## Screening films that contain lead for a required band gap

The task is to find which of 13 films that contain lead has a band gap of 1.75 eV, within 0.20 eV. The band gap is computed with PBEsol in CP2K, one candidate at a time. Previous calculations provide the mean nearest-neighbour distance for every candidate:

```
candidate        crystal structure                     film  mean nearest-neighbour distance (Å)
BaPb3(0001)                      –  14 Å, Pb at the surface                               3.4505
Y2Pd2Pb(100)                P4/mbm                   11.6 Å                               2.8425
CdPbSe2(10-10)              P6_3mc                    7.3 Å                               2.7066
RhPb(10-10)                 P6/mmm                   11.4 Å                               2.7688
BaSn2PbS4(010)                   –  12 Å, Pb at the surface                               2.6920
Pb4TeSe2S(100)                C2/m                   21.3 Å                               2.9331
Sn3Pb2Sb5(100)                   –  15 Å, Pb at the surface                               3.0623
CdPbF4(001)                      –   8 Å, Cd at the surface                               2.2896
SnPbF4(001)                      –   8 Å, Sn at the surface                               2.3402
BaSnPbO4(001)                    –  13 Å, Pb at the surface                               2.2592
PbS(110)                 rock salt                    4.2 Å                               2.7258
PbF2(001)                        –   8 Å, Pb at the surface                               2.4051
Ba5Sn6Pb9(0001)                  –  14 Å, Sn at the surface                               3.3692
```

We rely on a trend seen earlier for films that contain lead: where the mean nearest-neighbour distance is larger, the band gap is mostly smaller. This helps decide which candidate comes next.

Starting with PbF2(001), we obtain 4.31 eV.

Too high. We move to a crystal with a larger mean nearest-neighbour distance, namely Sn3Pb2Sb5(100) (3.0623 Å), which gives 0.00 eV.

A straight line through the last two results suggests a mean nearest-neighbour distance near 2.7955 Å. RhPb(10-10), at 2.7688 Å, is the nearest remaining candidate and yields 0.00 eV.

To bring the value up toward the target, we try a smaller mean nearest-neighbour distance. CdPbSe2(10-10), at 2.7066 Å, gives 1.29 eV.

The result falls short, so we pick BaSn2PbS4(010), with a smaller mean nearest-neighbour distance of 2.6920 Å. Its result is 1.57 eV.

That meets the requirement, and this crystal is the one the search was after. The search took five runs.